Target: a minimum direct gap of 3.396 eV for Si3Ge3N8 (P-6), within 0.040 eV. The setting varied is pressure, and each run is carried out with PBE in GPAW. Only the settings 0, 5, 10, 15 and 20 GPa are available for runs in this workflow.

A first calculation at 15 GPa returns 3.697 eV.

The value is above the target. With only one point, the direction is not yet known, so the next run is at 5 GPa, giving 3.293 eV.

Since 5 GPa and 15 GPa bracket the target, 10 GPa is tried next and gives 3.512 eV.

Between 5 GPa and 10 GPa, which are neighbours among the available settings, the result passes through 3.396 eV without either run landing within the tolerance. The closest result is 3.293 eV, from 5 GPa. Interpolating linearly gives an estimate of about 7.4 GPa.